The question is which biaxial strain in the (0001) plane brings the volume per atom of AlGaSbP (R3m) to 24.747 Å³, within 0.060 Å³. Calculations with PBE in Quantum ESPRESSO answer it. Runs are possible only at -1, 0, +1 and +2 %.

Starting at 0 % yields 25.148 Å³. So far the result is too high. Since stretching a crystal usually gives it more volume, the next setting is −1 %. It gave 24.761 Å³. This is close enough to 24.747 Å³. The search is complete.